The task was to find the biaxial strain in the (001) plane that brought the volume per atom of AlAgTe2 (I-42d) to 30.704 Å³, within 0.020 Å³. Calculations were done with PBE+D3(BJ) in SIESTA 5.4.2. Only the settings 0, +0.75, +1.5 and +2.25 % were accessible to the calculations.

Starting at +1.5 %, we obtained 30.770 Å³.

The value was too high. Since stretching a crystal usually gives it more volume, the next run used +0.75 %, which gave 30.651 Å³. The search ended without a match. +0.75 % and +1.5 % were adjacent settings whose results bracketed 30.704 Å³, yet both fell outside the tolerance. +0.75 % came closest with 30.651 Å³. Linear interpolation put the target at roughly +1.08 %.